### Target minimum direct gap for AlBN2 (Pmm2): a search over the pressure

This section describes how I searched for the pressure at which the minimum direct gap of AlBN2 (Pmm2) equals 4.587 eV within 0.006 eV, with calculations at the PBE0 level in Quantum ESPRESSO. The structures used here are those obtained from an earlier relaxation with r2SCAN+D3(BJ). Only 0, 1.5, 3 and 4.5 GPa can be used as settings.

A first run at 4.5 GPa results in 4.630 eV. First run: an extreme setting, and the value is too high. There is nothing further out in that direction, so the search moves the other way. 3 GPa gives 4.590 eV. The value is within the tolerance, so the search was complete after two runs.